At which biaxial strain in the (001) plane does the basal-plane Drude plasma energy of TiAg (P4/nmm) come to 4.89 eV, within 0.02 eV? We determine this with r2SCAN in the unnamed code. The available settings are -1.5, 0, +1.5 and +3 %, and no others.

We start at +3 % and obtain 4.55 eV. A first result below the target at the outermost setting leaves only one direction open. The search therefore turns to +1.5 % and finds 4.73 eV. A linear estimate from the last two runs places the target near +0.2 %. We run at 0 %, the closest setting available, and obtain 4.83 eV. Drawing a straight line through the last two results, we expect the target at about -0.9 %. The nearest setting, -1.5 %, yields 4.88 eV. With this value inside the tolerance, no further run is needed.